Question: at which strain along [001] under uniaxial stress does the density of NbS2Cl2 (C2/m) reach 3.60 g/cm³, within 0.01 g/cm³? I answer it with PBE+D3(BJ) calculations in GPAW. My calculations are restricted to -3.6, -2.4, -1.2 and 0 %, so the answer has to come from those runs.

First run at -3.6 %: 3.68 g/cm³.
Stretching a crystal usually lowers its density. With the current value too high, that points me to -1.2 %, and the run there gives 3.62 g/cm³.
From a straight line through the last two runs the target should lie at about -0.4 %. At 0 %, the closest I can use, I get 3.60 g/cm³.
The result matches the target of 3.60 g/cm³ closely enough, so I end the search.